### Which of the gallium vacancies reaches the wanted defect formation energy

This search goes through 9 gallium vacancies to find a defect formation energy of 0.8 eV, within 0.2 eV. One candidate is calculated at a time, using PBEsol in VASP. Earlier calculations give the outward shift of the neighbours for each candidate, as listed below.

```
candidate   crystal structure                                                                 defect  mean outward shift of neighbours (Å)
GaAlN2                 P4/mmm  Ga vacancy, +0.8% biaxial strain in the (001) plane, cell of 31 atoms                                 0.089
Al2Ga6AsP7               P3m1                             Ga vacancy (site 5 of 6), cell of 47 atoms                                −0.274
ScGaCu2O4               P-3m1                                           Ga vacancy, cell of 31 atoms                                 0.184
Ga3B4As7                  R3m                             Ga vacancy (site 1 of 3), cell of 41 atoms                                −0.356
Ga4As3P                  Amm2                            Ga vacancy (next to 4 As), cell of 31 atoms                                −0.308
Ga5InAs6                 P31m                             Ga vacancy (site 2 of 2), cell of 35 atoms                                −0.306
AlGa5P6                    Pm                             Ga vacancy (site 5 of 5), cell of 23 atoms                                −0.114
AlGa3P4                  Pmm2                             Ga vacancy (site 2 of 2), cell of 31 atoms                                −0.145
BaCaGa4O8                Imm2                                           Ga vacancy, cell of 27 atoms                                 0.145
```

For gallium vacancies, earlier results show that the defect formation energy is mostly higher where the outward shift of the neighbours is larger. This helps in choosing which candidate to try. For a start, the Ga vacancy in Ga5InAs6 is taken. Its defect formation energy is 2.9 eV. Since the value is too high, the Ga vacancy in Ga3B4As7 is chosen next for its smaller outward shift of the neighbours, −0.356 Å. It gives 0.7 eV. This crystal is the one that was looked for, and the search ends after two runs.